# Progress on matching a set maximum instantaneous d-shell moment among crystals of space group P4/mmm that contain oxygen

Using PBEsol+DMFT in w2dynamics 1.1.5 on the bands of Quantum ESPRESSO 7.5, we searched among 12 crystals of space group P4/mmm that contain oxygen for one whose maximum instantaneous d-shell moment is 4.6 μB, allowing a deviation of 0.1 μB, and calculated the candidates one by one. The geometries entering these calculations come from an earlier relaxation with r2SCAN. The DMFT results are for the paramagnetic state at 600 K. For each of the candidates, the maximum lasting d-shell moment is available from previous calculations, as shown below.

<table>
<tr><th>candidate</th><th>max. lasting moment of a d shell (μB)</th></tr>
<tr><td>BaYFe2O5</td><td>4.124</td></tr>
<tr><td>BaTiAl2O6</td><td>0.000</td></tr>
<tr><td>SrLuFe2O5</td><td>4.088</td></tr>
<tr><td>CaCuO2</td><td>0.218</td></tr>
<tr><td>SrMn3O4</td><td>4.749</td></tr>
<tr><td>Ca2Ti2O5</td><td>0.150</td></tr>
<tr><td>SrLaFe2O5</td><td>4.288</td></tr>
<tr><td>Sr2TaFeO6</td><td>4.596</td></tr>
<tr><td>Ca2Ni2O5</td><td>0.511</td></tr>
<tr><td>CaYFe2O5</td><td>4.098</td></tr>
<tr><td>SrYFe2O5</td><td>4.113</td></tr>
<tr><td>SrCrO2</td><td>3.816</td></tr>
</table>

For crystals of space group P4/mmm that contain oxygen, previous results indicate that the maximum instantaneous d-shell moment tends to be larger where the maximum lasting d-shell moment is larger, and the choice of the next candidate followed this trend.

1. Our starting point was SrLaFe2O5, for which the calculation gave 4.3 μB.
2. As that fell short of the target, Sr2TaFeO6 followed, a crystal with a larger maximum lasting d-shell moment (4.596 μB), and it gave 4.6 μB.

That matches the target of 4.6 μB, and the search was complete.